# Control of mean nearest-neighbour distance in Ti2AlC (P6_3/mmc) by strain along [1-100] under uniaxial stress

For Ti2AlC (P6_3/mmc), the strain along [1-100] under uniaxial stress is varied until the calculated mean nearest-neighbour distance equals 2.300 Å within 0.001 Å. All runs use MS-PBEl in VASP 6.6.1. Only the following settings can be evaluated: -3, -2, -1 and 0 %.

The first run, at 0 %, gives 2.308 Å. With the result too high, the next setting is chosen on the side indicated by physics: stretching a crystal usually moves its atoms apart. The run at −2 % returns 2.291 Å. The linear estimate based on the last two runs is approximately −0.9 %. The closest setting that can be used is −1 %, and it yields 2.299 Å. This is within the tolerance of the target, and the search ends.